### Band gap among crystals that contain mercury

Among 13 crystals that contain mercury, one with a band gap of 2.21 eV, within 0.10 eV, was sought. Candidates were calculated one after another with HSE06@PBE, using GPAW. The calculations used structures previously relaxed with PBE.

Each candidate's mean atomic mass had been known before the search and is given here.

```
candidate      structure  mean atomic mass (u)
Hg3WPb3Sb2O14       P321                    82
Zn2CdHgSe4         P-42m                    95
Mg3HgSe2S2            Cm                    62
K2HgSiSe4            I-4                    78
ZrHgB2O6             R-3                    41
Cs2HgPdCl6        I4/mmm                    79
Ba4HgSnS6          P-3m1                    88
MgHgW2O8              P2                    60
HgAl2Se4          spinel                    81
MgZn5Hg2Te8         P3m1                   111
Zn2BeHgS4           P3m1                    59
Zn2HgTe2Se         I-4m2                   111
MgZn2HgSe4          Pmm2                    84
```

The search was guided by a trend seen earlier for crystals that contain mercury: where the mean atomic mass was higher, the band gap was mostly smaller.

First, ZrHgB2O6 was taken, giving a band gap of 3.88 eV. To bring the value down, K2HgSiSe4 was calculated next, its mean atomic mass being 78 u and thus higher. The result was 2.24 eV. As this crystal met the target of 2.21 eV, it was taken as the result of the search.